At which strain along [100] under uniaxial stress does the minimum direct gap of ZrSi2O6 (C2) reach 5.333 eV, to within 0.008 eV? Calculations with PBE in VASP are used to find out. Only the settings -2, -1, 0, +1 and +2 % are available for calculation.

The first run, at 0 %, gives 5.384 eV. That is too high, and one run does not show which way to go, so a second run is made at +2 %. It gives 5.318 eV. Since the target falls between the values at 0 % and +2 %, we try +1 %, which lies in between, and obtain 5.356 eV. No available setting meets the tolerance. The neighbouring settings +1 % and +2 % give results on either side of 5.333 eV, and the closest is +2 %, at 5.318 eV. Interpolating linearly between them, the target would be reached at roughly +1.6 %.